The aim is an effective hole mass of 2.60 mₑ, within 0.07 mₑ, among 12 crystals that contain sulfur. Each candidate gets its own PBE calculation in Quantum ESPRESSO 7.5. Previous calculations give these band gaps for the candidates.

```json
[
  {"candidate": "ZnHgS2 (P6_3mc)", "band gap (eV)": 0.4},
  {"candidate": "K3SbS4 (R3c)", "band gap (eV)": 2.1},
  {"candidate": "Mg2Zn3SeS4 (R3m)", "band gap (eV)": 1.8},
  {"candidate": "Zn6Te4SeS (C222)", "band gap (eV)": 1.0},
  {"candidate": "Cd3Sn2PbS6 (Pm)", "band gap (eV)": 0.5},
  {"candidate": "BaPb3S2O10 (Cm)", "band gap (eV)": 3.5},
  {"candidate": "Pb2SeS (Pmm2)", "band gap (eV)": 0.5},
  {"candidate": "Sc2PbS4 (Pnma)", "band gap (eV)": 1.6},
  {"candidate": "Ba2YCu5S6 (C2/m)", "band gap (eV)": 0.9},
  {"candidate": "Y2SO2 (P-3m1)", "band gap (eV)": 3.0},
  {"candidate": "HfSnS4 (I-4)", "band gap (eV)": 1.5},
  {"candidate": "Cd5HgSe3S3 (Pm)", "band gap (eV)": 0.4}
]
```

Within crystals that contain sulfur, earlier results mostly pair a larger band gap with a larger effective hole mass. The selection follows this. For Zn6Te4SeS, the first candidate, the calculated effective hole mass is 0.20 mₑ. The result lies below the target, so the search moves to a larger band gap. BaPb3S2O10, at 3.5 eV, gives 2.58 mₑ. That matches the target within tolerance, and the search ends with this crystal.